Using PBE in the unnamed plane-wave code, we looked for the strain along [100] under uniaxial stress at which the volume per atom of HfSiO4 (I4_1/amd) equals 11.25 Å³ to within 0.01 Å³. Because runs can only be done at 0, +1.2, +2.4 and +3.6 %, the question has to be settled at one of these settings.

A first run at 0 % comes out at 11.07 Å³. Our current value is too low. Physics points the way here: stretching a crystal usually gives it more volume. Following that, we moved to +1.2 % and obtained 11.16 Å³. From a straight line through the previous two points, the target should lie at roughly +2.4 %. Running at the nearest setting, +2.4 %, gives 11.25 Å³. That is close enough to the target of 11.25 Å³, and no further runs are needed.